### Screening selenium vacancies for a specified defect formation energy

To find a crystal with a defect formation energy of 3.48 eV, within 0.09 eV, among 11 selenium vacancies, the candidates are calculated successively with PET-OMat-S+D3(BJ) in UPET.

The table below lists the maximum shift of a host atom of each candidate, taken from earlier calculations.

| candidate | crystal structure | defect | max. shift of a host atom (Å) |
|---|---|---|---|
| ZnHg2SeS2 | P3m1 | Se vacancy, cell of 23 atoms | 0.7 |
| HfSeS | P-3m1 | Se vacancy, cell of 23 atoms | 0.0 |
| Cd6TeSe2S3 | Cm | Se vacancy (site 2 of 2), cell of 35 atoms | 0.8 |
| WMo3Se8 | P-6m2 | Se vacancy (site 3 of 4), cell of 35 atoms | 0.1 |
| W2Mo2Se7S | P3m1 | Se vacancy (site 4 of 7), cell of 35 atoms | 0.1 |
| BiSb3Te3Se3 | R3m | Se vacancy (site 3 of 3), cell of 29 atoms | 0.5 |
| Ga2TeSe | P6_3mc | Se vacancy, cell of 31 atoms | 0.4 |
| Ga8Se7S | P3m1 | Se vacancy (site 7 of 7), cell of 47 atoms | 0.4 |
| W2Se3S | P3m1 | Se vacancy (site 1 of 3), cell of 23 atoms | 0.1 |
| Bi2Se2O | – | Se vacancy (4-fold site), sheet, cell of 19 atoms | 0.6 |
| Ga2In2TeSe3 | P3m1 | Se vacancy (site 1 of 3), cell of 31 atoms | 0.3 |

Earlier results for selenium vacancies show that those with a larger maximum shift of a host atom mostly have a lower defect formation energy, and this guides the choice of candidates. The first calculation, for the Se vacancy in W2Mo2Se7S, gives a defect formation energy of 3.36 eV. The result lies below the target. A candidate with a smaller maximum shift of a host atom is therefore selected, namely the Se vacancy in HfSeS, at 0.0 Å, and its calculation yields 3.48 eV. This identifies the crystal sought, and the search concludes after two runs.